Screening crystals that contain phosphorus for a given estimated Vickers hardness

Using MACE with MACE-MPA-0, the estimated Vickers hardness is calculated for candidates from 10 crystals that contain phosphorus, one at a time, until one reaches 6.2 GPa within 0.3 GPa. Earlier calculations give the following values of volume per atom for the candidates.

```
candidate            volume per atom (Å³)
Al5InAs5P (Cm)                      23.74
AlGa5As2P4 (Cm)                     21.70
Ga2In2SbAs2P (Pmm2)                 27.29
Al8In2Sb2As3P5 (Cm)                 24.00
B3AsP2 (Cm)                         12.49
Al4SbAs2P (Pmm2)                    23.99
In4SbAsP2 (I-42m)                   29.51
GaBP2 (R3m)                         15.84
Al3AsP2 (P3m1)                      21.50
Al6AsPN4 (Cm)                       13.55
```

For crystals that contain phosphorus, previous results indicate that the estimated Vickers hardness is mostly lower where the volume per atom is larger, and the search makes use of this.

1. A first calculation, for Al8In2Sb2As3P5, returns 4.9 GPa.
2. Since the result is below the target, AlGa5As2P4 is chosen next for its smaller volume per atom of 21.70 Å³. Its result is 6.4 GPa.

This is the crystal that was sought, and the search ends here.